The task is to find out at which share of S replaced by Se the band gap of As2S3 (single layer) equals 1.75 eV, within 0.03 eV, using calculations with PBE in GPAW 26.7.0. For this question, the runs are limited to 0, 33.3, 50, 83.3 and 100 %. Other settings cannot be computed here.

We start at 50 % and get 1.96 eV. This value is above the target. With only one run, we cannot yet tell which direction helps, so we try 83.3 % next and get 1.81 eV. With a straight line through the two latest results, we expect the target near 97 %. The nearest setting we have is 100 %, and there we get 1.74 eV. This falls within the tolerance, so the search is finished.

Here are all the runs from this walkthrough, shown in the order we ran them.

```
share replaced (%)  band gap (eV)
50                           1.96
83.3                         1.81
100                          1.74
```